# Matching a wanted maximum gap near the Fermi level within point defects in crystals that contain germanium

To find which of 11 point defects in crystals that contain germanium reaches a maximum gap near the Fermi level of 2.79 eV (within 0.10 eV), I ran r2SCAN in VASP on one candidate after another.

Earlier calculations give the distance to the site's neighbours of each candidate, listed in the table below.

| candidate | crystal structure | defect | mean distance to neighbours (Å) |
|---|---|---|---|
| ZnCu2GeSe4 | I-42m | 25% Pb | 2.87 |
| Mg2SiGeO6 | R3 | Ga-doped, cell of 40 atoms | 1.97 |
| Mg4Si2GeSnN8 | P1 | B-doped, cell of 32 atoms | 1.62 |
| SiGe2 | I-4m2 | 5% Sb | 2.59 |
| GeO2 | P4_2/mnm | Al-doped, cell of 24 atoms | 1.89 |
| Si7Ge | P2_1/m | Sb-doped, cell of 32 atoms | 2.57 |
| Si9Ge | R3m | As-doped, cell of 40 atoms | 2.43 |
| Si13Ge3 | Cm | Al-doped, cell of 32 atoms | 2.43 |
| SiGe5C6 | P31m | B-doped, cell of 36 atoms | 2.00 |
| Ge3SnO8 | Cmmm | N-doped, cell of 24 atoms | 1.97 |
| Si4GeSnC4 | I-4 | Bi-doped, cell of 40 atoms | 2.49 |

Earlier results for point defects in crystals that contain germanium suggest that the maximum gap near the Fermi level is mostly smaller when the distance to the site's neighbours is larger. That guided my choice.

The first run, on ZnCu2GeSe4 with 25% Pb, gives 0.28 eV. The value is too low, so As-doped Si9Ge is tried next for its smaller distance to the site's neighbours of 2.43 Å. It gives 0.35 eV. That is too low. The next candidate has a smaller distance to the site's neighbours. It is Al-doped GeO2, at 1.89 Å, and it gives 2.82 eV. That matches 2.79 eV, so this is the crystal I was after, found in three runs.